I wanted to find, among 10 crystals with the spinel structure, one with a minimum direct gap of 3.0 eV give or take 0.1 eV. Each candidate was calculated in turn with r2SCAN in GPAW.

For each candidate, the volume per atom is known from earlier calculations and is shown below.

```json
[
  {"candidate": "CaCo2Se4", "volume per atom (Å³)": 21.6},
  {"candidate": "CaY2Se4", "volume per atom (Å³)": 30.7},
  {"candidate": "In2CdS4", "volume per atom (Å³)": 23.2},
  {"candidate": "MgGa2O4", "volume per atom (Å³)": 10.5},
  {"candidate": "CaCo2S4", "volume per atom (Å³)": 18.5},
  {"candidate": "CaAl2S4", "volume per atom (Å³)": 21.1},
  {"candidate": "Y2CdSe4", "volume per atom (Å³)": 28.8},
  {"candidate": "Y2ZnSe4", "volume per atom (Å³)": 26.8},
  {"candidate": "CaCo2O4", "volume per atom (Å³)": 10.7},
  {"candidate": "MnAl2O4", "volume per atom (Å³)": 9.9}
]
```

For crystals with the spinel structure, earlier results show that those with a larger volume per atom mostly have a smaller minimum direct gap, so I used that to guide the choice.

First I calculated Y2ZnSe4 and got 0.7 eV. To bring the value up, CaCo2O4 is chosen for its smaller volume per atom (10.7 Å³). Result: 1.8 eV. That is too low. The next candidate has a smaller volume per atom. It is MnAl2O4, at 9.9 Å³, and it gives 3.1 eV. This crystal is the one I was searching for.